Which of these 15 crystals of space group Cm has a formation energy of -3.077 eV/atom, within 0.100 eV/atom? We calculate the formation energy one candidate at a time with WC in SIESTA.

Earlier calculations already give the volume per atom of each candidate, listed below.

| candidate | volume per atom (Å³) |
|---|---|
| AlGa3As3P | 22.58 |
| Al2Ga3InAs5N | 21.70 |
| Ga5InSb3As3 | 26.99 |
| Zn4HgSe2S3 | 21.97 |
| Zr2HfNbO8 | 13.89 |
| HfNb5C3N3 | 11.09 |
| GaIn5As5P | 27.25 |
| Zn7Te5SeS | 25.62 |
| InAlSb2 | 25.84 |
| TaNbBi2 | 22.84 |
| Si5Ge6Pb | 23.17 |
| Sc2AlGaO6 | 11.03 |
| Mg4In8SbAs3 | 25.20 |
| Sn2Sb2Se5 | 28.26 |
| GaCd2CuSe4 | 25.45 |

We lean on earlier results for crystals of space group Cm, in which a larger volume per atom mostly goes together with a higher formation energy. First up is Zn7Te5SeS, with a formation energy of -0.387 eV/atom. That is too high, so we moved to a crystal with a smaller volume per atom: HfNb5C3N3, at 11.09 Å³. It gives -1.150 eV/atom. The value is too high, so we went for Sc2AlGaO6, which has a smaller volume per atom of 11.03 Å³. It gives -3.087 eV/atom. This crystal meets the target of -3.077 eV/atom, which completes the search.